Using PBE in CP2K 2026.2, I look for the biaxial strain in the (100) plane at which LaTaSiGeO8 (I-4m2) reaches a mean nearest-neighbour distance of 1.8155 Å, within 0.0010 Å. I can run calculations only at the following settings: -1.5, -0.75, 0, +0.75 and +1.5 %.

Run one, at -0.75 %: 1.7978 Å. The value so far is too low. Since stretching a crystal usually moves its atoms apart, I moved to 0 %, which gives 1.8054 Å. Fitting a straight line to the last two runs, I expect the target near +1.00 %. The run at +0.75 %, the nearest option, gives 1.8103 Å. The linear estimate from the last two runs is about +1.55 %. I run the closest setting, +1.5 %, and get 1.8152 Å. This result lies within the tolerance of the target, and I stop after four runs.

Table of runs, in order of execution:

```
strain (%)	mean nearest-neighbour distance (Å)
-0.75	1.7978
0	1.8054
0.75	1.8103
1.5	1.8152
```